**Locating the strain along the line at right angles to a shortest lattice vector under uniaxial stress at which SnO2 (single layer) reached the desired ionisation energy**

For SnO2 (single layer), the aim was to find the strain along the line at right angles to a shortest lattice vector under uniaxial stress at which the ionisation energy came to 8.43 eV, to within 0.01 eV. This was done by calculations with PBEsol, using VASP 6.6.1. No settings other than -1, 0, +1 and +2 % could be used for the runs.

The value obtained in the first run, at 0 %, was 8.40 eV.

The value was too low. Since one run alone did not indicate the direction, a second one followed at -1 %, giving 8.43 eV. With this value inside the tolerance, the search was complete after two runs.